The task is to find the biaxial strain in the (0001) plane at which Ga3AlN4 (R-3m) has a volume per atom of 9.280 Å³. A result within 0.020 Å³ counts. We use PBE in Quantum ESPRESSO. Our choice is limited to -0.75, 0, +0.75 and +1.5 %. Any other setting is outside what we can compute.

Run one, at 0 %, gives 9.410 Å³. So far the value is too high. Since stretching a crystal usually gives it more volume, the search moves to -0.75 %. That run gives 9.289 Å³. That meets the tolerance. No further runs are needed.